Which of 12 crystals of space group P-42m has a maximum zone-centre phonon frequency without LO shift of 693.35 cm⁻¹, within 20.00 cm⁻¹? We calculate the maximum zone-centre phonon frequency without LO shift for one candidate at a time, using PBE in VASP 6.6.1.

Earlier calculations give the volume per atom for each candidate. They are listed in the table below.

\begin{tabular}{lr}
\hline
candidate & volume per atom (Å³) \\
\hline
Y2GaInN4 & 16.043 \\
CaLi2I4 & 41.651 \\
Hf2TiSnO8 & 10.989 \\
Zr2HfTiS8 & 20.165 \\
Al2GaInP4 & 22.125 \\
Si6GeSn & 22.492 \\
B4Sb2AsP & 15.457 \\
AlGaIn2Sb4 & 33.229 \\
Ga4Sb2AsP & 25.981 \\
Al2GaInN4 & 12.140 \\
Ga4SbAsP2 & 23.682 \\
YAl2InN4 & 13.633 \\
\hline
\end{tabular}

The choice was guided by earlier results for crystals of space group P-42m. In that group, those with a larger volume per atom mostly have a lower maximum zone-centre phonon frequency without LO shift.

1. The first candidate is Ga4SbAsP2. Its maximum zone-centre phonon frequency without LO shift comes out as 318.44 cm⁻¹.
2. The value is too low, so the next crystal needs a smaller volume per atom. We try Hf2TiSnO8 (10.989 Å³) and get 709.15 cm⁻¹.

This result is within the tolerance, so the search is over. This is the crystal we wanted.